Searching crystals that contain zirconium for a chosen band gap

The search covers 10 crystals that contain zirconium. Its aim is a band gap of 0.51 eV, within 0.10 eV. Each step is one calculation with SCAN in VASP 6.6.1. The crystal structures had been relaxed beforehand with LDA.

The candidates and their known mean atomic masses are listed below.

```json
[
  {"candidate": "ZrTiO4 (Pc)", "mean atomic mass (u)": 34},
  {"candidate": "Ba6ZrSnO2 (P4/mmm)", "mean atomic mass (u)": 107},
  {"candidate": "ZrTa3Si4 (Pmm2)", "mean atomic mass (u)": 93},
  {"candidate": "Zr2HfS6 (P-3m1)", "mean atomic mass (u)": 61},
  {"candidate": "ZrHf2Nb3N6 (P3m1)", "mean atomic mass (u)": 68},
  {"candidate": "ZrSnO4 (Cmmm)", "mean atomic mass (u)": 46},
  {"candidate": "ZrWSi4 (F222)", "mean atomic mass (u)": 65},
  {"candidate": "Zr2GeSnO8 (Immm)", "mean atomic mass (u)": 42},
  {"candidate": "Zr3TiS8 (Pmm2)", "mean atomic mass (u)": 48},
  {"candidate": "ZrHfIn4Si2O14 (Cm)", "mean atomic mass (u)": 46}
]
```

Earlier results for crystals that contain zirconium show a trend. Those with a higher mean atomic mass mostly have a smaller band gap. This guides the choice of candidate.

For Ba6ZrSnO2, the first candidate, the band gap is 0.00 eV. A result that is too low calls for a lower mean atomic mass. The candidate ZrTa3Si4 has 93 u. It yields 0.00 eV. This is below the target. The next candidate should have a lower mean atomic mass. The choice is ZrHf2Nb3N6 (68 u), which gives 0.00 eV. The target is higher. Hence Zr2HfS6 is tried, whose mean atomic mass is lower at 61 u. Its value is 0.00 eV. The result falls short. Next comes Zr3TiS8, with a lower mean atomic mass of 48 u. The calculation gives 0.75 eV. The search ends without a match. The results so far and the rule that guided the search place the wanted mean atomic mass between 48 u and 61 u. No untried candidate has a mean atomic mass in that range. The closest result was that of Zr3TiS8, at 0.75 eV.